The aim is to find, among 10 bismuth-doped crystals, one with a maximum gap near the Fermi level of 1.551 eV, to within 0.070 eV. Candidates are calculated one after another with HSE06, using the unnamed code.

From previous calculations, the changes in volume per atom of the candidates are:

```
candidate   crystal structure                      defect  change in volume (%)
ZrSiO4               I4_1/amd  Bi-doped, cell of 48 atoms                   3.7
MgGeN2                 Pna2_1  Bi-doped, cell of 32 atoms                   4.0
MgSe                 wurtzite  Bi-doped, cell of 48 atoms                   1.9
MgTe                      R3m  Bi-doped, cell of 42 atoms                   0.6
AlAgTe2                 I-42d  Bi-doped, cell of 32 atoms                   0.6
BaYAgTe3                 Cmcm  Bi-doped, cell of 36 atoms                  -0.1
Ga4SnSb2Te              I-42m  Bi-doped, cell of 32 atoms                   0.2
Si                       Cmcm  Bi-doped, cell of 60 atoms                   1.1
SiB3                     Imma  Bi-doped, cell of 64 atoms                   2.2
ScVO4                  I4_1/a  Bi-doped, cell of 24 atoms                   4.0
```

In previous results for bismuth-doped crystals, the maximum gap near the Fermi level is mostly larger when the change in volume per atom is larger. That trend guides which candidate to try.

1. For Bi-doped ZrSiO4, the first candidate, the result is 2.558 eV.
2. Since the value lies above the target, we take Bi-doped MgSe, whose change in volume per atom is smaller at 1.9 %. Its result is 1.508 eV.

So this crystal meets the target 1.551 eV, and no further candidates need to be checked.